Target: a lattice parameter a of 5.71 Å for Sr3BiAs (Pm-3m), within 0.01 Å, reached by adjusting the pressure. Each run is a PBEsol calculation in VASP. Runs can be performed at the following settings only: 0, 1.5, 3 and 4.5 GPa.

At 0 GPa, the first result is 5.80 Å.

So far the result is too high. It is known that pressure usually shortens the lattice parameters. The next setting was therefore 1.5 GPa, which gave 5.71 Å.

With this, the target of 5.71 Å is matched within the tolerance. The search ends here.